The question is which of 12 crystals of space group P2/m has a volume per atom of 17.7 Å³, within 0.5 Å³. I calculate the volume per atom with vdW-DF-cx in SIESTA 5.4.2, one candidate at a time.

The table below lists the mean atomic mass of each candidate, which is already known.

| candidate | mean atomic mass (u) |
|---|---|
| Zr3Hf2Ti3N8 | 55.4 |
| Al2InNi | 56.9 |
| Ti2TaNbN4 | 53.2 |
| ZrTiSn2S8 | 52.7 |
| HfSeS | 96.5 |
| WSnSe4 | 103.1 |
| ZrTaTe2S2 | 98.6 |
| PtReS4 | 84.9 |
| VMoC | 53.0 |
| HfPtSe4 | 114.9 |
| ZrPtSe4 | 100.4 |
| PtMoS4 | 69.9 |

I let earlier results for crystals of space group P2/m guide the choice. In those, the volume per atom is mostly larger where the mean atomic mass is higher.

1. First comes Al2InNi. Its volume per atom is 16.6 Å³.
2. Since the result lies below the target, I pick PtMoS4, whose mean atomic mass is higher at 69.9 u. It gives 18.2 Å³.

That is within the tolerance, so this is the crystal the search was for.